The biaxial strain in the (100) plane at which the mean nearest-neighbour distance of CoNi3B2 (C2) reaches 2.08 Å, within 0.01 Å, was determined from PBE calculations performed with VASP 6.6.1. Only the settings -3.6, -2.4, -1.2 and 0 % could be sampled in the calculations.

The first calculation, performed at −3.6 %, yielded 2.05 Å. The value obtained so far was too low. Since stretching a crystal usually moves its atoms apart, the search moved to −2.4 %, which gave 2.07 Å. The search was completed after two runs, the setting −2.4 % giving 2.07 Å, which satisfies the target.